Pressure as a control on the density of Al2Pt (antifluorite)

The question here concerns Al2Pt (antifluorite): for what pressure is its density equal to 8.264 g/cm³, within 0.010 g/cm³? I address it with r2SCAN, as implemented in the unnamed plane-wave code. Calculations are available only at the following settings: 0, 1.5, 3 and 4.5 GPa.

A first calculation at 3 GPa yields 8.190 g/cm³. The search has so far produced a value that is too low. As pressure raises the density, the setting to try next is 4.5 GPa. Its result is 8.268 g/cm³. That is close enough to 8.264 g/cm³, and the search is complete. An interpolation between the runs puts the setting for exactly 8.264 g/cm³ at roughly 4.42 GPa.